Finding the thickness of a film with (11-20) faces for a target band gap in Mg4Se3S (P-6m2)

Target: a band gap of 3.098 eV ± 0.020 eV for Mg4Se3S (P-6m2), by adjusting the thickness of a film with (11-20) faces. Calculations: HSE06@PBE, GPAW 26.7.0. Structure relaxation was done earlier, with r2SCAN. Runs are only possible at the settings 4.5, 6.7, 8.9 and 11.1 Å.

The search begins at 6.7 Å, with a result of 3.200 eV. That is too high, and one run does not show which way to go, so a second run is made at 4.5 Å. It gives 3.485 eV.

The direction was wrong. On the other side, at 11.1 Å, the result is 3.093 eV. The result lies within the tolerance, and the search ends after three runs.